r2SCAN calculations in VASP are used to identify, among 9 crystals that contain tin, a crystal whose formation energy equals −1.38 eV/atom within 0.08 eV/atom. One candidate is calculated at a time. The mean nearest-neighbour distance of each candidate, as known from earlier calculations, is listed in the following table.

```
candidate  structure  mean nearest-neighbour distance (Å)
SiGeSn2O8        R3m                                 1.70
MgSnTeSe        Ima2                                 2.77
SiGeSn            Cm                                 2.47
SnSiO4         P-3m1                                 1.73
MgGeSnO5        Amm2                                 1.93
Si2Ge9Sn          Cm                                 2.44
SnO2           I-42d                                 1.95
Si2Sn2SO7         Cm                                 1.73
Si5Ge6Sn        P3m1                                 2.43
```

Earlier results for crystals that contain tin show that a larger mean nearest-neighbour distance mostly goes with a higher formation energy, and this trend is used to guide the choice of candidates. The first candidate, SiGeSn2O8, yields a formation energy of −1.83 eV/atom. The result lies below the target, and the next candidate is therefore MgGeSnO5, whose mean nearest-neighbour distance is larger at 1.93 Å. A value of −2.09 eV/atom is obtained. Contrary to expectation, the result for MgGeSnO5 departs further from the target. The mean nearest-neighbour distance thus provides only a partial guide, and the search goes on. As the result is too low, Si5Ge6Sn is calculated next, its mean nearest-neighbour distance of 2.43 Å being larger. It yields 0.07 eV/atom. The result lies above the target, and the next candidate is therefore SnO2, whose mean nearest-neighbour distance is smaller at 1.95 Å. A value of −1.43 eV/atom is obtained. With this value, the target of −1.38 eV/atom is reached, and this crystal was taken as the answer after four runs.